Searching crystals that contain yttrium for a wanted elastic constant C11

Which crystal should we pick? The candidates are 9 crystals that contain yttrium. The goal is an elastic constant C11 of 146.31 GPa, within 10.00 GPa. We compute the elastic constant C11 of each candidate separately, with PET-OMAD-S in UPET 0.3.1.

We already know the volume per atom of every candidate from earlier calculations. Here they are.

| candidate | structure | volume per atom (Å³) |
|---|---|---|
| YGaGe | P-62m | 20.185 |
| Ba2YBiO6 | Fm-3m | 15.735 |
| YPtAs | half-Heusler | 21.259 |
| LaY4Mg5 | P4/mmm | 27.213 |
| LiYS2 | R-3m | 19.590 |
| KYTe2 | R-3m | 34.175 |
| YTe | WC type | 28.289 |
| YSc2Al3N6 | P3m1 | 10.214 |
| YSc2InN4 | I-4m2 | 12.339 |

For crystals that contain yttrium, past results show a trend. When the volume per atom is larger, the elastic constant C11 is mostly lower. We let this guide the search.

We start with YSc2Al3N6. The result is 427.00 GPa. Since the value exceeds the target, the next candidate should have a larger volume per atom. This is LaY4Mg5, at 27.213 Å³, which yields 46.99 GPa. Fit a straight line to the last two points. The target falls at a volume per atom of roughly 22.770 Å³. We pick YPtAs (21.259 Å³), the nearest one left. We get 157.01 GPa. After three runs, the search stops here. The results so far and the search rule point to a volume per atom between 21.259 Å³ and 27.213 Å³. None of the untried candidates has a value in that range. The closest result was that of YPtAs, at 157.01 GPa.